We look for the isotropic strain that brings the minimum direct gap of BN (wurtzite) to 8.30 eV (tolerance 0.02 eV), calculating with LDA in the unnamed code. Only a fixed set of settings can be run here: -2.4, -1.8, -1.2, -0.6 and 0 %.

Run one is at -1.8 % and yields 8.53 eV. That is too high. One run alone does not tell which way to go, so the next is at -1.2 %. It gives 8.45 eV. Going by a straight line through the last two results, the target should be near -0.08 %. At 0 %, the nearest setting, we get 8.29 eV. Close enough to the target of 8.30 eV. The search ends after three runs.